### Finding the strain along [100] under uniaxial stress that gives PbBr2 (Pnma) a target uniaxial stress

The task was to determine at which strain along [100] under uniaxial stress PbBr2 (Pnma) has a uniaxial stress of 0.326 GPa to within 0.040 GPa. I answered it with rev-vdW-DF2 runs in Quantum ESPRESSO. In this setup, runs are possible only at -2, -1, +1 and +2 %.

The first run, at −1 %, gave −0.201 GPa. So far the result is too low. It is known that more stretching needs more tensile stress. On that basis I continued with +2 %, which gave 0.410 GPa. With the target between −1 % and +2 %, the next run was at +1 %. The result was 0.204 GPa. I found no setting that gives 0.326 GPa within the tolerance. The settings +1 % and +2 % are adjacent, and their results lie on either side of the target without reaching it. Of the two, +2 % comes closest with 0.410 GPa. Interpolating linearly, the target would be reached at about +1.6 %.